We have 8 crystals of space group R-3c that contain oxygen. We want one with a minimum direct gap of 6.540 eV, give or take 0.080 eV. Each candidate is calculated in turn, using PBE in FLEUR MaX-R8.1. The crystal structures were relaxed beforehand, with LDA.

The mean atomic mass needs no new calculation. Here are the known values for all candidates.

```
candidate	mean atomic mass (u)
In2O3	56
Ga2O3	37
LaScO3	46
Sc2O3	28
Al2O3	20
LiNbO3	30
LaGaO3	51
Y2O3	45
```

Here a rule from crystals of space group R-3c that contain oxygen helps. As the mean atomic mass goes up, the minimum direct gap mostly goes down in these crystals. We choose accordingly.

Candidate one is Y2O3, with a result of 4.781 eV. With the result below the target, the search moved to Sc2O3, whose mean atomic mass is lower at 28 u, and obtained 4.429 eV. This is a setback. Sc2O3 took us away from the target, against the rule of thumb. The mean atomic mass alone does not decide the result. We go on. Since the value is too low, a crystal with a lower mean atomic mass is chosen next. This is Al2O3, with 20 u, and it gives 6.497 eV. We have found the crystal we were looking for. The search is over.